## WSeC (single layer): reaching a set mean nearest-neighbour distance by adjusting biaxial strain in its plane

The aim of this search is the biaxial strain in its plane that brings the mean nearest-neighbour distance of WSeC (single layer) to 2.037 Å within 0.002 Å. All runs use PBEsol in GPAW. Runs are possible only at 0, +0.75, +1.5 and +3 %, so the answer has to come from these settings.

At 0 % I get 2.014 Å. The value so far was too low. Since stretching a crystal usually moves its atoms apart, I moved to +1.5 %, on the side this points to, and obtained 2.038 Å.

Since this is within the tolerance, no further runs were needed. The runs, interpolated, give about +1.438 % as the setting for exactly 2.037 Å.